**Determination of the biaxial strain in the (0001) plane required for a target in-plane stress in ZnS (P6_3mc)**

For ZnS (P6_3mc), the biaxial strain in the (0001) plane required to bring the in-plane stress to -1.1 GPa, within 0.3 GPa, was established by a series of PBEsol calculations with VASP. The search is limited to the values -1.6, -0.8, +0.8 and +1.6 %, at which calculations can be performed.

A value of 2.4 GPa resulted from the initial run at +1.6 %. The value obtained so far was too high. Since more stretching needs more tensile stress, the search moved to -0.8 %, which gave -1.3 GPa. The deviation from the target of -1.1 GPa is smaller than the tolerance, and the search was stopped at this point. Exactly -1.1 GPa would be reached at approximately -0.670 %, as estimated by interpolation between the runs.